We search among 11 crystals of space group Pm for one with a band gap of 2.4 eV within 0.1 eV, computing one candidate after the other with PBE in the unnamed plane-wave code.

We start from the mean nearest-neighbour distance of the candidates, which earlier calculations provide and the following table shows.

| candidate | mean nearest-neighbour distance (Å) |
|---|---|
| Si3Ge2SnC2 | 2.088 |
| Ga4In4AsP7 | 2.447 |
| CdHg5Te6 | 2.874 |
| SiGe3Sn2N8 | 1.851 |
| Ba4Zn3CdSe4O4 | 2.315 |
| Ta2NbCN2 | 2.098 |
| YAlGa2N4 | 1.961 |
| Si3Ge2SnN8 | 1.787 |
| AlGa2InP4 | 2.405 |
| Si3Ge3N8 | 1.772 |
| Cd2SeS | 2.595 |

Among crystals of space group Pm, a larger mean nearest-neighbour distance mostly goes with a smaller band gap, according to earlier results. This guides our choice of candidates.

1. We start with Cd2SeS, which gives 0.7 eV.
2. We need a smaller mean nearest-neighbour distance and take Si3Ge2SnC2, with 2.088 Å. It returns 0.0 eV.
3. The result for Si3Ge2SnC2 moves away from the target, against the rule of thumb, so the mean nearest-neighbour distance is not all that counts. The search continues. Since the value is too low, we choose Si3Ge3N8, with a smaller mean nearest-neighbour distance of 1.772 Å, and obtain 3.0 eV.
4. A linear estimate from the last two results suggests a mean nearest-neighbour distance of roughly 1.835 Å. The closest remaining candidate is SiGe3Sn2N8 (1.851 Å), which yields 1.2 eV.
5. Fitting a straight line to the last two results places the target at a mean nearest-neighbour distance of about 1.798 Å. Si3Ge2SnN8, at 1.787 Å, is the closest of those left, and its result is 2.4 eV.

With 2.4 eV, Si3Ge2SnN8 answers the question after five runs.